## A crystal with a chosen minimum direct gap from among crystals that contain sulfur

Which of 10 crystals that contain sulfur has a minimum direct gap of 0.5 eV, within 0.1 eV? We calculate the minimum direct gap one candidate at a time with PBE in Quantum ESPRESSO 7.5. Earlier calculations provide the following formation energies for the candidates.

```json
[
  {"candidate": "Rb2TaAgS4", "structure": "Fddd", "formation energy (eV/atom)": -1.073},
  {"candidate": "Sr3Se2S", "structure": "P-6m2", "formation energy (eV/atom)": -2.035},
  {"candidate": "Mg4Te2SeS", "structure": "Pm", "formation energy (eV/atom)": -1.064},
  {"candidate": "NaS", "structure": "P6_3/mmc", "formation energy (eV/atom)": -0.840},
  {"candidate": "MgZn7S8", "structure": "P3m1", "formation energy (eV/atom)": -0.886},
  {"candidate": "CuAg2TeS3I", "structure": "Cm", "formation energy (eV/atom)": -0.094},
  {"candidate": "Pb6Se5S", "structure": "C2/m", "formation energy (eV/atom)": -0.565},
  {"candidate": "Sb4Te3S3", "structure": "C2/m", "formation energy (eV/atom)": -0.148},
  {"candidate": "BaBeS4", "structure": "P2_1/c", "formation energy (eV/atom)": -0.730},
  {"candidate": "CuAgS", "structure": "Cmcm", "formation energy (eV/atom)": -0.111}
]
```

In earlier results for crystals that contain sulfur, candidates with a higher formation energy were mostly those with a smaller minimum direct gap. This informs which one we try next.

The first candidate is Mg4Te2SeS, with a minimum direct gap of 1.5 eV.

The result is above the target. Next is Pb6Se5S, with a higher formation energy of −0.565 eV/atom, giving 0.4 eV.

The search ends here, since this crystal is the one that matches 0.5 eV.